## Finding the pressure at which C (diamond) reaches a set volume per atom

Aim of these runs: find the pressure at which the volume per atom of C (diamond) comes to 5.567 Å³ within 0.010 Å³. Method: PBEsol, program: VASP. Runs are possible at 0, 5, 10, 15 and 20 GPa only, so I have to work with those points.

Run 1, at 0 GPa, gives 5.624 Å³.

The value so far is too high. Since pressure lowers the volume per atom, I moved to 5 GPa, which gives 5.563 Å³.

This is close enough to 5.567 Å³, and the search ends.

By interpolation between runs, I put the exact crossing of 5.567 Å³ at about 4.67 GPa.